# Which of the crystals of space group R-3m has the wanted maximum zone-centre phonon frequency without LO shift?

Using r2SCAN in GPAW, we calculate the maximum zone-centre phonon frequency without LO shift of 11 crystals of space group R-3m one at a time until one comes to 233.60 cm⁻¹, within 7.00 cm⁻¹.

The mean atomic mass of each candidate is already known and is listed below.

```
candidate  mean atomic mass (u)
MgHf                     101.40
NaBiS2                    74.02
TlAsS2                    85.86
AgBiSe2                  118.70
CaGa2As2                  65.87
MgZnSe2                   61.91
TlBiS2                   119.37
SrP2C                     40.39
TlSbS2                    97.56
NaCrSe2                   58.23
SrSi2                     47.93
```

To choose the next candidate, we rely on a trend seen in earlier results for crystals of space group R-3m: a higher mean atomic mass mostly comes with a lower maximum zone-centre phonon frequency without LO shift.

Our first choice is TlAsS2. Its maximum zone-centre phonon frequency without LO shift is 264.04 cm⁻¹. That is too high, so next comes a crystal with a higher mean atomic mass: TlSbS2, whose mean atomic mass is 97.56 u. It gives 242.74 cm⁻¹. A linear estimate from the last two results places the target near a mean atomic mass of 102.58 u. The closest remaining candidate is MgHf, at 101.40 u, which gives 238.25 cm⁻¹. So this is the crystal in question, and no further candidates need to be checked.